# Finding the pressure that gives YTaO4 (P2/c) a chosen lattice parameter a

This search asks which pressure gives YTaO4 (P2/c) a lattice parameter a of 5.07 Å, with a tolerance of 0.01 Å. The answer comes from a series of calculations with SevenNet-0+D3(BJ) in SevenNet 0.13.0. Only 0, 5, 10 and 15 GPa are available as settings for the runs, and any answer must be chosen from among them.

The first run is made at 0 GPa and gives a value of 5.13 Å. With a value that is too high, we can use what physics tells us to pick the next setting. In this case pressure usually shortens the lattice parameters, which points toward 10 GPa, and that setting gives 5.06 Å. That result is close enough to the target, 5.07 Å, and the search ends after two runs. Between the runs, the value would pass through exactly 5.07 Å at about 8.57 GPa, according to interpolation.